The aim of this series of runs is to find the strain along [001] under uniaxial stress at which the volume per atom of Si6SnC (P-42m) reaches 19.765 Å³, within 0.006 Å³. Each run is a GFN1-xTB calculation in tblite. Because runs are possible only at 0, +0.75, +1.5 and +2.25 %, any setting outside this list lies beyond what the data set can address.

At 0 %, the starting point, the calculation yields 19.720 Å³. The result up to here was too low. Given that stretching a crystal usually gives it more volume, the appropriate next setting was +1.5 %, and it gave 19.803 Å³.

From a straight line through the previous two points, the target should lie at about +0.81 %. The run at +0.75 %, the closest setting available, returns 19.762 Å³. That result lies close enough to the target of 19.765 Å³, and no further runs were needed.